Finding the strain along [100] under uniaxial stress that gives MnCu2 (Pnma) the right mean nearest-neighbour distance

To settle which strain along [100] under uniaxial stress yields a mean nearest-neighbour distance of 2.5535 Å for MnCu2 (Pnma), within 0.0006 Å, a series of PBE calculations was run in GPAW 26.7.0. Runs are available at 0, +1.5, +3 and +4.5 % and at no other settings.

The first run, at 0 %, gives 2.5607 Å. The search began at the edge of the range, where the result turned out too high. That narrowed the options to settings on one side only, and the following run, with +3 %, gives 2.5533 Å. This result is close enough to the target of 2.5535 Å, and the search stops. To reach exactly 2.5535 Å, interpolation between the runs points to about +2.92 %.